We look for the biaxial strain in its plane at which In3Se2S (single layer) has a film height of 5.33 Å, within 0.01 Å, using CHGNet 0.3.0 calculations in the chgnet package. Calculations are available only at the following settings: 0, +0.5, +1 and +1.5 %.

Starting at 0 %, the run gives 5.43 Å. Starting at an extreme setting gave a value above the target. The remaining candidates therefore all lie on one side, and +0.5 % is tried next. The result is 5.39 Å.

The direction was right, the step too small. A run at +1.5 %, further on, gives 5.30 Å. Drawing a straight line through the last two results puts the target near +1.17 %. At the nearest setting, +1 %, the result is 5.35 Å. The search ends without a match. Settings +1 % and +1.5 % are neighbours, and their results enclose the target of 5.33 Å, yet both miss the tolerance. Closest is +1 % at 5.35 Å. Linear interpolation places the target near +1.20 %.

The following table summarises each of these runs in the order in which they were made.

```
strain (%)	height (Å)
0	5.43
0.5	5.39
1.5	5.30
1	5.35
```